Searching crystals of space group C2/m for a wanted band gap

Which of 8 crystals of space group C2/m has a band gap of 0.66 eV, within 0.10 eV? We calculate the band gap with PBEsol in the unnamed plane-wave code, one candidate at a time.

We already know the formation energy of every candidate from earlier calculations. Here they are.

```
candidate  formation energy (eV/atom)
In2NiCu                         −0.14
Mg2V2O7                         −2.59
ZrHfGe2O8                       −2.39
Al3Cu                           −0.05
YAlN2                           −1.29
SiGeSn2O8                       −1.92
Ca2Ge3O8                        −2.27
HfTa4C5                         −0.77
```

We use a trend from earlier results. In crystals of space group C2/m, the band gap is mostly smaller when the formation energy is higher.

The first candidate is Al3Cu. Its band gap comes out at 0.00 eV. This is too low. So the next crystal should have a lower formation energy. We take HfTa4C5, with formation energy −0.77 eV/atom. It gives 0.00 eV. Below the target. Next candidate: SiGeSn2O8, with a lower formation energy of −1.92 eV/atom. Result: 1.60 eV. From a straight line through the two most recent points, a formation energy of about −1.24 eV/atom is expected to meet the target. Among those left, YAlN2 (−1.29 eV/atom) is nearest, and its result is 0.62 eV. So this is the crystal we were looking for.